## The strain along [0001] under uniaxial stress at which AlInSbAs (R3m) reaches a desired mean nearest-neighbour distance

To find where the mean nearest-neighbour distance of AlInSbAs (R3m) comes to 2.5805 Å, within 0.0006 Å, we vary the strain along [0001] under uniaxial stress and calculate each setting with PBE in VASP 6.6.1. Only the settings -1.5, -1, -0.5 and 0 % are available for calculation.

At 0 %, the calculation returns 2.5850 Å. The value so far is too high. Since stretching a crystal usually moves its atoms apart, the next run moves to -1 %, which gives 2.5785 Å.

Drawing a straight line through the two latest points puts the target near -0.69 %. At -0.5 %, the nearest setting we can use, the value is 2.5817 Å. The search ends without a match. Settings -1 % and -0.5 % sit next to each other and their results enclose the target of 2.5805 Å, but each falls outside the tolerance. The best available is -0.5 %, giving 2.5817 Å. Interpolating linearly between the two puts the target at roughly -0.69 %.